Finding the strain along [0001] under uniaxial stress that gives Al2GaAs2P (P3m1) a chosen uniaxial stress

We want to know at which strain along [0001] under uniaxial stress the uniaxial stress of Al2GaAs2P (P3m1) reaches -0.81 GPa, within 0.10 GPa. We answer this with GFN1-xTB calculations in tblite 0.8.0. Runs are available at -1, -0.5, +0.5 and +1 % and at no other settings.

Starting at +0.5 %, we get a result of 0.51 GPa. The value obtained so far is too high. Since more stretching needs more tensile stress, the next run uses -1 %, which gives -1.04 GPa. The target lies between the results at -1 % and +0.5 %, so the next run is at -0.5 %, between them. It gives -0.52 GPa. The target of -0.81 GPa is bracketed by the results of the adjacent settings -1 % and -0.5 %, and neither result lies within the tolerance. This ends the search without a match. The best available is -1 %, with -1.04 GPa, while a straight line between the two results gives about -0.78 % as the setting that would reach the target.